**Solution: choosing the biaxial strain in the (001) plane that gives TiWO4 (Cmmm) its wanted volume per atom**

The task is to find the biaxial strain in the (001) plane at which TiWO4 (Cmmm) has a volume per atom of 11.17 Å³, within 0.02 Å³. The runs use PBE in VASP. Runs can be done only at -1.5, -0.75, 0, +0.75 and +1.5 %.

To begin, 0 % is tried, giving 11.08 Å³.

The value so far is too low. Since stretching a crystal usually gives it more volume, the next setting is +0.75 %, which gives 11.17 Å³.

Since this lies within the tolerance of the target value, no further runs are needed.